Crystals that contain carbon selected by their density of states near the Fermi level

Among 11 crystals that contain carbon, we search for one whose density of states near the Fermi level equals 0.230 states/eV per atom to within 0.030 states/eV per atom. Each candidate is calculated in turn with AM05 in SIESTA. The crystal structures entering these calculations had been relaxed with PBE in a prior step.

Each candidate's mean atomic mass, known beforehand, appears in the table below.

| candidate | mean atomic mass (u) |
|---|---|
| GePb3C2 (P3m1) | 119.71 |
| Hf2TaNbC4 (C2/m) | 84.86 |
| Ti2CN (P-3m1) | 30.44 |
| Co2SeC (Pmn2_1) | 52.21 |
| ZrC (rock salt) | 51.62 |
| MgNi3C (Pm-3m) | 42.48 |
| Zr2CN (P4/mmm) | 52.12 |
| LiNi3C (Pm-3m) | 39.01 |
| NbC (rock salt) | 52.46 |
| NbSiC2 (R3m) | 36.25 |
| CrRuCN (R3m) | 44.77 |

For crystals that contain carbon, earlier results indicate that the density of states near the Fermi level is mostly lower where the mean atomic mass is higher. This relation helps in choosing which candidate to try.

1. The first candidate is NbC, and its density of states near the Fermi level comes out as 0.368 states/eV per atom.
2. Since the value is too high, we move to a crystal with a higher mean atomic mass, namely Hf2TaNbC4 at 84.86 u. Its result is 0.298 states/eV per atom.
3. From a linear estimate based on the last two results, the target should lie at a mean atomic mass near 116.33 u. The nearest remaining candidate, GePb3C2 at 119.71 u, gives 0.224 states/eV per atom.

That crystal meets the target within the tolerance, so the search concludes here, having taken three runs.